**Minimum direct gap of La4Y2O9 (C2/m) versus biaxial strain in the (001) plane: search for a target value**

The minimum direct gap of La4Y2O9 (C2/m) should reach 4.507 eV, within 0.004 eV. The biaxial strain in the (001) plane needed for this is found by LAK calculations in VASP. Structural relaxation preceded these calculations and was done with PBE. Results can be obtained for 0, +1, +2 and +3 %, but not for intermediate or other settings.

At 0 %, the first run yields 4.522 eV.

With the value of the first run too high at the extreme setting, the search can proceed in one direction only. It continues with +1 %, giving 4.508 eV.

With the target of 4.507 eV met within tolerance, no further run is needed. The search took two runs.